We are looking among 14 crystals of three elements for one with a maximum zone-centre phonon frequency without LO shift of 798.4 cm⁻¹, give or take 20.0 cm⁻¹. Candidates are calculated one by one with PBE in VASP.

For each candidate, the volume per atom from earlier calculations is listed below.

| candidate | structure | volume per atom (Å³) |
|---|---|---|
| YSc3N | Pm-3m | 20.05 |
| Y2MnSe4 | spinel | 27.85 |
| NbCrN | P4/nmm | 11.21 |
| BaMgS2 | R-3m | 25.01 |
| CoRu2Mo | P4/mmm | 13.39 |
| Al5InSb6 | P31m | 31.15 |
| AlInS3 | R-3 | 20.09 |
| CaPdCl6 | R-3 | 25.35 |
| Ti3CO8 | P3m1 | 20.19 |
| SrCaSi | Pnma | 30.44 |
| SnSiO4 | Pnc2 | 10.35 |
| Sb4Te3Se3 | C2/m | 31.98 |
| Cs2SnBr6 | Fm-3m | 39.56 |
| CaPbF4 | P4/mmm | 15.94 |

The choice is guided by earlier results for crystals of three elements, where a larger volume per atom usually came with a lower maximum zone-centre phonon frequency without LO shift.

Starting with Y2MnSe4, we get a maximum zone-centre phonon frequency without LO shift of 224.9 cm⁻¹. We fell short, so the next pick has a smaller volume per atom. That is SnSiO4, with 10.35 Å³, giving 812.2 cm⁻¹. So this is the one, and the search ends here.